Which of 9 crystals with the cubic perovskite structure has a lattice parameter a of 4.56 Å, within 0.03 Å? The lattice parameter a is calculated with PET-OMat-S in UPET, one candidate at a time.

The table below gives the known mean atomic mass of every candidate.

| candidate | mean atomic mass (u) |
|---|---|
| YAlO3 | 32.78 |
| KVH3 | 18.61 |
| CaCoO3 | 29.40 |
| ScAlO3 | 23.99 |
| YTiO3 | 36.95 |
| KCdF3 | 41.70 |
| LaAlO3 | 42.78 |
| NdFeS3 | 59.25 |
| TiPbS3 | 70.25 |

The choice is guided by earlier results for crystals with the cubic perovskite structure: in these, a higher mean atomic mass mostly accompanies a larger lattice parameter a.

The calculation for YAlO3, the first candidate, gives a lattice parameter a of 3.71 Å. The value lies below the target. The next candidate has a higher mean atomic mass: TiPbS3, at 70.25 u, which gives 4.77 Å. A straight line through the last two results puts the target at a mean atomic mass of about 62.83 u. Of the candidates left, NdFeS3 comes nearest (59.25 u), and it gives 4.55 Å. This lies within the tolerance of the target, and the crystal is the one looked for. The search ends after three runs.